# Finding the pressure that sets the lattice parameter a of PbTe (rock salt)

The task is to find the pressure at which PbTe (rock salt) has a lattice parameter a of 6.32 Å, within 0.01 Å. Each trial is a PBEsol calculation in VASP 6.6.1. The settings at which a run can be made are 0, 1.5, 3 and 6 GPa, and none besides.

We begin at 0 GPa and obtain 6.44 Å. As the current value is too high and pressure usually shortens the lattice parameters, the search moves to 3 GPa. This gives 6.32 Å. This is within the tolerance, so the search stops here.